Locating a crystal with a chosen entropy at 298 K among crystals that contain tantalum

Aim of this experiment: find, among 9 crystals that contain tantalum, one with an entropy at 298 K of 24.3 J/(K·mol of atoms) (tolerance 1.0 J/(K·mol of atoms)). Method: PBEsol in Quantum ESPRESSO 7.5, one candidate after the other.

The table below lists the volume per atom of each candidate, known from earlier calculations.

\begin{tabular}{lr}
\hline
candidate & volume per atom (Å³) \\
\hline
TaSi2C3 (I-4m2) & 11.57 \\
Ta2AlB6 (R-3m) & 8.85 \\
Ta2C (CdI2 type) & 13.60 \\
Ta7W (Im-3m) & 17.32 \\
Ta3Au (Fm-3m) & 17.31 \\
TaO (Pm-3m) & 12.27 \\
TaNbC2 (P4/mmm) & 10.96 \\
TaB2 (P6/mmm) & 9.03 \\
TaAl2B6 (R-3m) & 8.70 \\
\hline
\end{tabular}

Earlier results for crystals that contain tantalum show that those with a larger volume per atom mostly have a higher entropy at 298 K. This guides the choice of the next candidate.

The first candidate is Ta3Au. Its entropy at 298 K comes out as 41.4 J/(K·mol of atoms).

Too high. The next candidate should have a smaller volume per atom, so we take TaSi2C3, whose volume per atom is 11.57 Å³. Result: 15.8 J/(K·mol of atoms).

Joining the two latest results by a straight line, we expect the target near a volume per atom of 13.48 Å³. We take Ta2C, whose volume per atom of 13.60 Å³ is nearest, and obtain 24.0 J/(K·mol of atoms).

Hence this crystal is the one we set out to find, and the search ends.